Searching crystals of space group I-4m2 for a target maximum zone-centre phonon frequency without LO shift

Which of 11 crystals of space group I-4m2 has a maximum zone-centre phonon frequency without LO shift of 767.7 cm⁻¹, within 20.0 cm⁻¹? The maximum zone-centre phonon frequency without LO shift is calculated for one candidate at a time. The calculations use PBEsol in the unnamed code. Earlier calculations give the bulk modulus of each candidate. The table lists them.

\begin{tabular}{lr}
\hline
candidate & bulk modulus (GPa) \\
\hline
ZrHfNb2N4 & 302.9 \\
Zr2HfNbN4 & 287.6 \\
CoCuRhMo & 260.0 \\
WMoC & 318.1 \\
Mg2Zn2CdTe5 & 42.2 \\
InCuAg2 & 112.6 \\
CaCoNiSi2 & 118.5 \\
AlGa2In2N5 & 167.0 \\
SrNiAgAs2 & 80.7 \\
CoNiCuMo & 250.3 \\
YSc2InN4 & 188.3 \\
\hline
\end{tabular}

The choice is guided by earlier results. In crystals of space group I-4m2, the bulk modulus and the maximum zone-centre phonon frequency without LO shift mostly rise together. A higher bulk modulus points to a higher maximum zone-centre phonon frequency without LO shift. The first calculation is for Mg2Zn2CdTe5. It gives a maximum zone-centre phonon frequency without LO shift of 292.8 cm⁻¹. The value falls short. So the search moves to a higher bulk modulus. Next is CoCuRhMo, with 260.0 GPa. It yields 249.5 cm⁻¹. This step went the wrong way. CoCuRhMo was chosen for its bulk modulus, but the result moved away. The bulk modulus alone does not decide. The search continues. A crystal with a higher bulk modulus is required because the result lies below the target. ZrHfNb2N4, with a bulk modulus of 302.9 GPa, is calculated next and gives 565.1 cm⁻¹. This lies below the target. A higher bulk modulus should help. WMoC is taken next, with a bulk modulus of 318.1 GPa. The result is 764.0 cm⁻¹. WMoC reaches 764.0 cm⁻¹, close enough to 767.7 cm⁻¹. It took four runs to find it.